### A wanted lattice parameter a for AlGa2InSb4 (Cm) by adjusting the share of Sb replaced by As

At which share of Sb replaced by As does the lattice parameter a of AlGa2InSb4 (Cm) reach 13.932 Å, within 0.050 Å? Runs with LDA in GPAW answer this. Runs are restricted to 0, 25, 50, 75 and 100 %, and the search is confined to these settings.

Starting at 0 %, the result is 14.419 Å.

The opening run, at the extreme setting, gave a value above the target. That leaves settings on a single side, and 50 % came next, with a result of 13.919 Å.

Since the result is within the tolerance, the search ends.

By interpolation between runs, the exact value 13.932 Å corresponds to about 48.7 %.